At which share of Sn replaced by Bi does the distance to the site's neighbours of SnSe (rock salt) come to 3.0225 Å, within 0.0010 Å? This is answered by r2SCAN calculations carried out in the unnamed plane-wave code. Calculations can be carried out only at 0, 6.25, 12.5 and 25 %.

At 6.25 %, a value of 3.0111 Å is obtained. Since the result is too low and one run does not show the direction, 0 % is tried next. The result is 3.0093 Å.

The direction was wrong. A run on the other side, at 12.5 %, gives 3.0228 Å. The target of 3.0225 Å is thus met within the tolerance, and the search is concluded after three runs. Interpolation between the runs places exactly 3.0225 Å at about 12.34 %.